We look for the biaxial strain in the (0001) plane at which GeSb2Te2S2 (R3m) has a volume per atom of 28.784 Å³. A result within 0.040 Å³ of this counts as a match. All runs use rVV10 in the unnamed code. To answer this, we work with a short list of settings: 0, +1, +2 and +3 %. No other settings can be used for the runs.

The first run, at 0 %, gives 28.294 Å³.
At this point the result is too low. Here a basic fact helps us: stretching a crystal usually gives it more volume. Following it, we choose +2 % for the next run and obtain 28.798 Å³.
We have reached 28.784 Å³ within the tolerance, and the search ends here.
Interpolating between our results, we find that the value would be exactly 28.784 Å³ at about +1.94 %.